The aim is to find the biaxial strain in the (100) plane at which Ba3ZrTi2O9 (P4/mmm) has a volume per atom of 14.04 Å³ (tolerance 0.05 Å³). Calculations were run with rigid-ion Morse in LAMMPS. The available settings are limited to -3, -1.5, 0, +1.5 and +3 %.

A first calculation at -1.5 % returns 13.29 Å³. The value so far is too low. Since stretching a crystal usually gives it more volume, the next run used +1.5 %, which gave 13.79 Å³. On a straight-line estimate the target falls at about +3.0 %, so the next run is at the nearest setting, +3 %. It gives 14.06 Å³. The value is accepted, being within the tolerance, and the search ends.

Below is a complete list of the runs described in this section, in chronological order.

\begin{tabular}{lr}
\hline
strain (\%) & volume per atom (Å³) \\
\hline
-1.5 & 13.29 \\
1.5 & 13.79 \\
3 & 14.06 \\
\hline
\end{tabular}